The aim of this search is a minimum direct gap of 2.769 eV within 0.070 eV among 13 crystals that contain tin. The minimum direct gap of each candidate was calculated individually with r2SCAN+rVV10 in VASP.

For reference, the candidates and their volume per atom, known from earlier calculations, are:

| candidate | structure | volume per atom (Å³) |
|---|---|---|
| SnS2 | CdI2 type | 23.032 |
| Si7Sn | I-42m | 21.556 |
| Sn4TeS7 | R3m | 23.718 |
| PtSn3Se8 | P-3m1 | 25.093 |
| SnPb3O4 | I4mm | 19.023 |
| BeSnP2 | I-42d | 19.759 |
| SnSeS | C2/m | 24.765 |
| Ge2Sn2Te2SeS | Pm | 27.547 |
| SnPbO2 | P4/nmm | 18.637 |
| CdSnS2 | R3m | 27.082 |
| Sn8TeSe7 | Cm | 28.042 |
| BaSn2PbO6 | P4/mmm | 13.664 |
| Sn8Te3Se4S | Pm | 28.970 |

To choose among the candidates, I relied on earlier results for crystals that contain tin: in these, the minimum direct gap is mostly smaller where the volume per atom is larger. The minimum direct gap of Sn4TeS7, the first candidate, is 0.319 eV. Since the result falls short of the target, the next candidate has a smaller volume per atom. I took BaSn2PbO6 (13.664 Å³) and obtained 2.763 eV. This crystal is therefore the one I was looking for.